Among 11 crystals of four elements, we seek one whose maximum zone-centre phonon frequency without LO shift is 621 cm⁻¹ within 20 cm⁻¹, calculating candidates one by one with MACE-MPA-0 in MACE. The following table collects the mean nearest-neighbour distance of each candidate from earlier calculations.

\begin{tabular}{lrr}
\hline
candidate & structure & mean nearest-neighbour distance (Å) \\
\hline
Cu4SiGeO8 & I-4 & 1.7824 \\
Al4In4SbAs7 & Pm & 2.5372 \\
B3SbAsP & P3m1 & 2.0567 \\
InCu2AgAu2 & I4mm & 2.6992 \\
Cs2ZnMoF6 & Fm-3m & 2.4165 \\
Sc2TiBiO6 & R32 & 2.0101 \\
HfNbPb2O6 & P4mm & 2.1162 \\
Ti3NiPd2Ge3 & Amm2 & 2.4990 \\
MgZn2CdTe4 & P3m1 & 2.7483 \\
LiMgAuSn & F-43m & 2.8960 \\
Ni3PdSi3Ge & Pm & 2.3392 \\
\hline
\end{tabular}

Earlier results for crystals of four elements show that those with a larger mean nearest-neighbour distance mostly have a lower maximum zone-centre phonon frequency without LO shift, and this guides the choice of candidates.

The search opens with Ti3NiPd2Ge3, at 255 cm⁻¹. Since the result falls short of the target, the next choice is Cu4SiGeO8, whose mean nearest-neighbour distance of 1.7824 Å is smaller. It yields 749 cm⁻¹. A linear estimate from the last two results places the target near a mean nearest-neighbour distance of 1.9681 Å. The closest remaining candidate is Sc2TiBiO6 (2.0101 Å), which yields 630 cm⁻¹. This crystal meets the target of 621 cm⁻¹, so the search ends after three runs.